Screening crystals of two elements by volume per atom

We search 10 crystals of two elements for a volume per atom of 18.066 Å³, with a tolerance of 0.600 Å³, calculating one candidate at a time with CHGNet 0.3.0 in the chgnet package.

We already know the mean atomic mass of all the candidates. The values are listed below.

| candidate | structure | mean atomic mass (u) |
|---|---|---|
| Ca3In | Fm-3m | 58.8 |
| Ni3Se2 | R32 | 66.8 |
| TaPd3 | I4/mmm | 125.1 |
| RhGe | Pnma | 87.8 |
| SnO2 | P4_2/nmc | 50.2 |
| AuSn2 | fluorite | 144.8 |
| TiO2 | P4_2/mnm | 26.6 |
| InCd | WC type | 113.6 |
| BSb | CsCl type | 66.3 |
| CuO | wurtzite | 39.8 |

To guide the choice, we rely on earlier results for crystals of two elements: where the mean atomic mass is higher, the volume per atom is mostly larger as well. Our first candidate, Ca3In, gives 32.349 Å³. This is too high, so the next candidate should have a lower mean atomic mass: TiO2, with 26.6 u. It gives 10.693 Å³. The last two results, joined by a straight line, point to a mean atomic mass near 37.6 u. We therefore try CuO (39.8 u), the nearest remaining candidate, and obtain 11.409 Å³. The value lies below the target, and the next choice is therefore SnO2, with a higher mean atomic mass of 50.2 u. Its result is 11.859 Å³. After four runs, the search stops without a match. Judging by the results so far and the rule that guided the search, the crystal we want should have a mean atomic mass between 50.2 u and 58.8 u, but none of the untried candidates falls in that range. The closest result was that of SnO2, at 11.859 Å³.